**Selecting from crystals that contain niobium a crystal with a required elastic constant C11**

Which of 11 crystals that contain niobium has an elastic constant C11 of 438 GPa, within 20 GPa? To find out, the elastic constant C11 was calculated for one candidate after another with PET-OMAD-S in UPET. Values of the formation energy from earlier calculations are available for all the candidates and are listed in the table.

| candidate | structure | formation energy (eV/atom) |
|---|---|---|
| ScNbTe2 | P-3m1 | -0.669 |
| NbWMo2 | Heusler | -0.091 |
| TiTaNb2 | Heusler | 0.021 |
| NbVMo2 | F-43m | -0.084 |
| TiNbIr6 | P-6m2 | -0.661 |
| NbAl5 | R-3c | -0.242 |
| TaNbVN3 | P3m1 | -1.328 |
| Li3NbTe4 | P-43m | -0.602 |
| TiNb2N3 | P-3m1 | -1.446 |
| HfTaNb2C2 | P3m1 | -0.602 |
| Zr2NbCN2 | P3m1 | -1.487 |

Among crystals that contain niobium, previous results show that the elastic constant C11 is mostly lower where the formation energy is higher, so the choice was guided by the formation energy.

The first candidate is HfTaNb2C2, and its elastic constant C11 comes out as 345 GPa. As this is too low, a crystal with a lower formation energy was needed, and ScNbTe2, at -0.669 eV/atom, gives 130 GPa. The rule of thumb does not work for ScNbTe2, whose result moved away from the target. The formation energy is evidently not the whole story, and the search goes on. Since the result is too low, I moved to TiNb2N3, whose formation energy is lower at -1.446 eV/atom, and this gives 457 GPa. This is close enough to 438 GPa to meet the tolerance, so this crystal is the one that was wanted.